## Determination of the share of Al replaced by Ga at which AlN (rock salt) attains a specified band gap

For AlN (rock salt), the share of Al replaced by Ga is to be found at which the band gap equals 4.4 eV within 0.2 eV. Runs are made with PBEsol in VASP 6.6.1. The available settings are restricted to 0, 25, 50, 75 and 100 %.

The first run, at 100 %, gives 0.5 eV. The first run was made at an extreme of the available settings, and the value obtained was too low. Only the settings on one side therefore remain, and 50 % is taken next. It gives 1.0 eV. The last step went in the right direction but not far enough, so 25 % is tried next. It gives 1.8 eV. Since the target was approached but not reached, the search is continued to 0 %, where 4.5 eV is obtained. The tolerance is met, and no further runs are needed. In all, four runs were made.

The following table lists every run mentioned in the preceding text, in the sequence in which the runs were made.

\begin{tabular}{lr}
\hline
share replaced (\%) & band gap (eV) \\
\hline
100 & 0.5 \\
50 & 1.0 \\
25 & 1.8 \\
0 & 4.5 \\
\hline
\end{tabular}